For Si7SnC8 (R3m), the biaxial strain in the (0001) plane giving a density of 3.816 g/cm³, within 0.010 g/cm³, is located through PET-OMAD-S calculations in UPET 0.3.1. Calculations can be set up at 0, +1, +2 and +3 % and at no other settings.

The first run, at 0 %, gives 3.881 g/cm³. Stretching a crystal usually lowers its density. As the value is too high, +2 % is the next setting to try. It gives 3.748 g/cm³. From a straight line through the last two points, the target lies near +1.0 %. At +1 %, the nearest setting, the result is 3.813 g/cm³. The result lies within the tolerance, and no further runs are needed.

Below, the runs appear in the order in which they were made, with their results.

```
strain (%)  density (g/cm³)
0                     3.881
2                     3.748
1                     3.813
```